### Tuning the mean nearest-neighbour distance of FeCo2 (P-6m2) by biaxial strain in the (0001) plane

This search aimed to find the biaxial strain in the (0001) plane that brings the mean nearest-neighbour distance of FeCo2 (P-6m2) to 2.4258 Å, within 0.0050 Å. All runs used PET-OMat-S in UPET. Only the settings -2.4, 0, +1.2 and +2.4 % were available for the runs.

A first run was made at +2.4 % and gave 2.4693 Å. Because stretching a crystal usually moves its atoms apart and the last result was too high, the next setting followed directly: 0 %. Its run gave 2.4096 Å. A straight line through the last two runs reached the target at about +0.7 %. The nearest available setting was +1.2 %, which gave 2.4285 Å. This was within the tolerance, so the search ended after three runs.

For reference, all runs are given below in the order in which they were performed.

| strain (%) | mean nearest-neighbour distance (Å) |
|---|---|
| 2.4 | 2.4693 |
| 0 | 2.4096 |
| 1.2 | 2.4285 |